## Picking out one of the crystals that contain oxygen by its band gap

Target: a band gap of 4.158 eV, within 0.200 eV, among 13 crystals that contain oxygen. Each candidate is calculated separately with PBE in SIESTA.

The table lists the formation energy of each candidate, known from previous calculations.

\begin{tabular}{lr}
\hline
candidate & formation energy (eV/atom) \\
\hline
SiGe6O8 (P6\_3mc) & -1.46 \\
Y4BrCl3O4 (I4mm) & -3.19 \\
Fe2WMoO8 (P2) & -1.79 \\
Ba2Ca2TiRuO8 (Amm2) & -2.61 \\
LuY3O6 (Cm) & -3.67 \\
SrZrO3 (P4/mbm) & -3.49 \\
IrWO4 (P-42\_1m) & -1.35 \\
SiO2 (I4\_1/amd) & -2.48 \\
MgHf2ZnO6 (R3) & -3.04 \\
NaLi3Nb4O12 (R3) & -2.60 \\
YNiO3 (Pnma) & -2.28 \\
TaIr3O8 (Cmmm) & -1.41 \\
Zr2SiGeO8 (Cmmm) & -2.61 \\
\hline
\end{tabular}

For crystals that contain oxygen, previous results show the band gap is mostly smaller where the formation energy is higher. We use this to pick the next candidate.

1. Starting with Fe2WMoO8, the calculated band gap is 0.000 eV.
2. That's too low, so next is a crystal with a lower formation energy: Y4BrCl3O4, at -3.19 eV/atom. It gives 4.961 eV.
3. A linear estimate from the two most recent results suggests a formation energy of approximately -2.96 eV/atom. The nearest remaining candidate is MgHf2ZnO6, with -3.04 eV/atom, which yields 4.138 eV.

This crystal fits the target of 4.158 eV. The search ends here.